Tuning the mean nearest-neighbour distance of Al3GaSb2As2 (Cmm2) by biaxial strain in the (001) plane

The question here is which biaxial strain in the (001) plane gives Al3GaSb2As2 (Cmm2) a mean nearest-neighbour distance of 2.5626 Å, within 0.0020 Å, and we settled it with PBEsol calculations in VASP. The available runs are restricted to 0, +1.2, +2.4 and +3.6 %, and intermediate settings were not computed.

The first run, at 0 %, gives 2.5281 Å. Given that stretching a crystal usually moves its atoms apart, a value that is too low points toward +1.2 %, and the run there gave 2.5392 Å. By a linear estimate from the last two results the target lies near +3.7 %, so the next run was at +3.6 %, the closest available, giving 2.5613 Å. That is close enough to the target, 2.5626 Å, and the search stops here after three runs.